We looked for the biaxial strain in the (010) plane at which HfSnO4 (P2/c) has a band gap of 3.075 eV, to within 0.004 eV, using PBE in CP2K. Runs were only possible at -3.6, -2.4, -1.2 and 0 %.

At 0 %, the first calculation gave 3.003 eV. After the first run at the end of the range gave too low a value, the only settings left were on one side of it. We ran -1.2 % next. The result was 3.049 eV.

Drawing a straight line through the last two results put the target near -1.9 %. The closest setting we could use was -2.4 %. It gave 3.078 eV. That result met the target of 3.075 eV, and no further runs were made.

The table below lists every run in the order it was carried out.

| strain (%) | band gap (eV) |
|---|---|
| 0 | 3.003 |
| -1.2 | 3.049 |
| -2.4 | 3.078 |